Adjusting strain along [100] under uniaxial stress in CsLaNb2O7 (P4/mmm) until the effective hole mass matches the target

Goal: an effective hole mass of 1.52 mₑ for CsLaNb2O7 (P4/mmm), within 0.01 mₑ, by tuning the strain along [100] under uniaxial stress. Calculations: RPBE in SIESTA. Before these runs, the structures were relaxed with PBE. Runs are possible at -2, -1, 0 and +1 % and at no other setting.

At +1 % the result is 1.60 mₑ. My starting point was already at the end of the range, and the result there was too high. That leaves only one direction to go, so the next run was -1 %, which gave 1.52 mₑ. Close enough to 1.52 mₑ. Search done.